A search among crystals that contain nitrogen for a given minimum direct gap

Which of 8 crystals that contain nitrogen has a minimum direct gap of 1.0 eV, within 0.1 eV? The minimum direct gap is calculated for one candidate at a time, with vdW-DF-cx in SIESTA 5.4.2. The crystal structures were relaxed beforehand with another method, r2SCAN.

The following table lists the candidates with their mean atomic mass, known beforehand.

| candidate | structure | mean atomic mass (u) |
|---|---|---|
| YSc4InN6 | Amm2 | 39.0 |
| GaBN2 | P3m1 | 27.1 |
| Ga3BP2N2 | P-4m2 | 38.7 |
| YAl2In2N5 | I-4m2 | 44.3 |
| Al3InN4 | Cm | 31.5 |
| LuScC3N6 | Cm | 30.9 |
| Al5InN6 | Cm | 27.8 |
| GaAl3N4 | Pm | 25.8 |

Among crystals that contain nitrogen, a higher mean atomic mass mostly goes with a smaller minimum direct gap. This follows from earlier results and guides the search. First, GaAl3N4 is calculated. The result is 3.7 eV. Too high. A crystal with a higher mean atomic mass is next. YSc4InN6 has 39.0 u and gives 1.0 eV. This crystal meets the target. The search took two runs.